The electronic permittivity is calculated with PBEsol in Quantum ESPRESSO 7.5 for one candidate at a time, until one of 10 crystals of space group P4/mmm that contain chlorine gives 3.11 within 0.07. For each candidate, the minimum direct gap from previous calculations is shown in the table below.

| candidate | minimum direct gap (eV) |
|---|---|
| Cs2BrCl | 4.70 |
| NaAgCl2 | 3.27 |
| LiAgCl2 | 3.60 |
| Rb2ClF | 4.78 |
| YBi2ClO4 | 1.49 |
| K2PdCl4 | 1.52 |
| BaSrCl4 | 5.08 |
| NaLiCl2 | 5.43 |
| BaNa4S2Cl2 | 2.38 |
| Rb4HCl3 | 3.45 |

Earlier results for crystals of space group P4/mmm that contain chlorine show that those with a larger minimum direct gap mostly have a lower electronic permittivity. This is used to guide the choice of candidates.

NaLiCl2 is calculated first, giving 2.76. Since the value is too low, BaSrCl4 is calculated next for its smaller minimum direct gap of 5.08 eV. The result is 3.03. A linear estimate from the last two results places the target near a minimum direct gap of 4.98 eV. The closest remaining candidate, Rb2ClF at 4.78 eV, yields 2.24. The value for Rb2ClF departs from the target despite the rule of thumb, indicating that the minimum direct gap is not decisive by itself. The search proceeds. Since the value is too low, LiAgCl2 is calculated next for its smaller minimum direct gap of 3.60 eV. The result is 4.27. A straight line through the last two results puts the target at a minimum direct gap of about 4.27 eV. Cs2BrCl comes nearest among those left (4.70 eV) and gives 3.08. This matches 3.11 within the tolerance, so the search is concluded with this crystal.